Matching the maximum zone-centre phonon frequency without LO shift to a target across crystals of three elements

Which of 14 crystals of three elements has a maximum zone-centre phonon frequency without LO shift of 704 cm⁻¹, within 30 cm⁻¹? The maximum zone-centre phonon frequency without LO shift is calculated with PBEsol in Quantum ESPRESSO, one candidate at a time. The candidates and their known mean atomic mass:

| candidate | structure | mean atomic mass (u) |
|---|---|---|
| Ga3AlN4 | Amm2 | 36.52 |
| CaGeN2 | I-42d | 35.18 |
| KAsO2 | Pbcm | 36.50 |
| VW2N3 | R32 | 76.77 |
| LiAuSe | P6_3/mmc | 94.29 |
| MgZnTe2 | P3m1 | 86.22 |
| TiNiSi | half-Heusler | 44.88 |
| NaBH4 | P4_2/nmc | 6.31 |
| PtIrMo6 | Pm-3 | 120.38 |
| KNaS | Pnma | 31.38 |
| Sr3SbCl3 | Pm-3m | 70.14 |
| SiPbO3 | cubic perovskite | 56.66 |
| AlBP2 | P-4m2 | 24.93 |
| Au3BrCl2 | I4/mmm | 123.62 |

In earlier results for crystals of three elements, mean atomic masses and maximum zone-centre phonon frequencies without LO shift mostly move in opposite directions: a higher mean atomic mass, a lower maximum zone-centre phonon frequency without LO shift. The selection follows this trend.

First run: Au3BrCl2, giving 192 cm⁻¹. The value falls short of the target, so the next candidate has a lower mean atomic mass. LiAuSe, at 94.29 u, gives 226 cm⁻¹. Too low, so next comes a crystal with a lower mean atomic mass: Sr3SbCl3, at 70.14 u. It gives 185 cm⁻¹. With Sr3SbCl3 the result moved the wrong way, which shows that the mean atomic mass does not account for everything. Since that is too low, Ga3AlN4, with a lower mean atomic mass of 36.52 u, is next. Result: 697 cm⁻¹. The crystal fits the target 704 cm⁻¹. The search is finished.